Search log for Pt3IrSi4 (Pm): which biaxial strain in the (001) plane gives a volume per atom of 15.09 Å³, with a tolerance of 0.05 Å³? Each point is a PBE calculation in CP2K 2026.2. We can run at -3, -1.5, 0, +1.5 and +3 %, with nothing in between.

Starting point +3 % yields 15.60 Å³. With the value too high and the fact that stretching a crystal usually gives it more volume, 0 % is the next setting to run. It yields 15.08 Å³. Done after two runs: 0 % gives 15.08 Å³, close enough to 15.09 Å³. Exactly 15.09 Å³ would correspond to about +0.06 %, interpolated between runs.